Selection by maximum zone-centre phonon frequency without LO shift among crystals of three elements

This entry records a search among 12 crystals of three elements for one with a maximum zone-centre phonon frequency without LO shift of 788.05 cm⁻¹, to within 20.00 cm⁻¹. Candidates are calculated one after another using PET-MAD-S 1.6 in UPET 0.3.1. The mean nearest-neighbour distance of each candidate is known from earlier calculations and is listed below.

```json
[
  {"candidate": "GaIn3Sb4", "structure": "Pmm2", "mean nearest-neighbour distance (Å)": 2.75},
  {"candidate": "BaSnN3", "structure": "cubic perovskite", "mean nearest-neighbour distance (Å)": 2.30},
  {"candidate": "TaNb5Sb6", "structure": "Cm", "mean nearest-neighbour distance (Å)": 2.80},
  {"candidate": "Ti2RuMo", "structure": "P4/mmm", "mean nearest-neighbour distance (Å)": 2.69},
  {"candidate": "AlB4P5", "structure": "R3m", "mean nearest-neighbour distance (Å)": 2.00},
  {"candidate": "AlGa4Sb5", "structure": "R3m", "mean nearest-neighbour distance (Å)": 2.66},
  {"candidate": "YGa2N3", "structure": "P-3m1", "mean nearest-neighbour distance (Å)": 2.20},
  {"candidate": "TiNb5N6", "structure": "P-6m2", "mean nearest-neighbour distance (Å)": 2.19},
  {"candidate": "Si5Ge8Sn3", "structure": "Pmm2", "mean nearest-neighbour distance (Å)": 2.46},
  {"candidate": "SrHgF3", "structure": "R3c", "mean nearest-neighbour distance (Å)": 2.43},
  {"candidate": "MgSnBi2", "structure": "R3m", "mean nearest-neighbour distance (Å)": 2.87},
  {"candidate": "Ta2GeC", "structure": "R-3m", "mean nearest-neighbour distance (Å)": 2.33}
]
```

For crystals of three elements, previous results indicate that the maximum zone-centre phonon frequency without LO shift is mostly lower when the mean nearest-neighbour distance is larger. This is used to order the candidates. The first calculation, for YGa2N3, yielded 663.83 cm⁻¹. The result falls short of the target. The next candidate is therefore AlB4P5, whose mean nearest-neighbour distance is smaller at 2.00 Å. Its result was 785.00 cm⁻¹. This identifies the crystal in question, and no further candidates were examined.